### Which of the crystals of space group Immm that contain silicon has the required formation energy

Among 11 crystals of space group Immm that contain silicon, which has a formation energy of −0.5408 eV/atom, within 0.0500 eV/atom? We calculate the formation energy for one candidate after another with PBEsol in CP2K.

The volume per atom of each candidate is known from earlier calculations and is listed below.

```
candidate,volume per atom (Å³)
HfSi2SnO8,10.172
Hf2SiSnO8,11.257
TiSi2GeO8,9.034
SiGeSn2O8,10.678
Si3SnO8,9.103
Co2NiSi6,12.677
SiSn3O8,11.476
Si2GeSnO8,9.534
SiSnPb2O8,12.485
SiGe3O8,9.272
SiGe2SnO8,10.051
```

Earlier results for crystals of space group Immm that contain silicon show that those with a larger volume per atom mostly have a higher formation energy. This guides the choice of the next candidate.

1. For HfSi2SnO8, the first candidate, the calculation gives −2.5243 eV/atom.
2. The result falls short of the target. We therefore choose Co2NiSi6, whose volume per atom is larger (12.677 Å³), and obtain −0.5073 eV/atom.

The result meets the target of −0.5408 eV/atom, so this is the crystal that was looked for.